For CaSO4 (Cmcm), the biaxial strain in the (001) plane is varied until the minimum direct gap comes within 0.01 eV of 6.65 eV. All runs use PBEsol in VASP 6.6.1. Only -2.4, -1.6, -0.8 and 0 % can be used as settings.

Starting at 0 % gives a value of 6.57 eV.

An extreme setting was tried first. The value it gave was too low. Only one direction is left open. With −1.6 %, the value is 6.73 eV.

The next setting comes from a straight line through the last two runs, which gives about −0.80 %. The nearest available choice is −0.8 %. The run there gives 6.65 eV.

The result meets the target within the tolerance. No further runs are needed.